This section searches 11 crystals of three elements for one with an effective hole mass of 1.7 mₑ, within 0.1 mₑ, calculating one candidate at a time with PBE in SIESTA 5.4.2. Geometries come from an earlier relaxation with PBEsol.

Earlier calculations give the following values of band gap for the candidates.

| candidate | structure | band gap (eV) |
|---|---|---|
| GeSnO4 | Cmmm | 0.74 |
| Hf2SnO6 | P-3m1 | 2.60 |
| AlInAs2 | F-43m | 0.81 |
| ZrGeO4 | Cmmm | 1.25 |
| Sc4InN5 | R-3m | 0.45 |
| LiScS2 | P-6m2 | 0.95 |
| Ga7AsP6 | Cm | 1.56 |
| SiGe2Sn | I-42d | 0.50 |
| Si7Ge8Sn | Pm | 0.32 |
| Si5GeC6 | Cm | 1.36 |
| YNbO4 | P2/c | 3.34 |

In earlier results for crystals of three elements, those with a larger band gap were mostly the ones with a larger effective hole mass. This is used to pick the next candidate.

1. The first candidate is AlInAs2, with an effective hole mass of 0.1 mₑ.
2. Since the result is too low, the next candidate has a larger band gap. YNbO4, with 3.34 eV, gives 1.7 mₑ.

With this crystal found, the search is complete after two runs.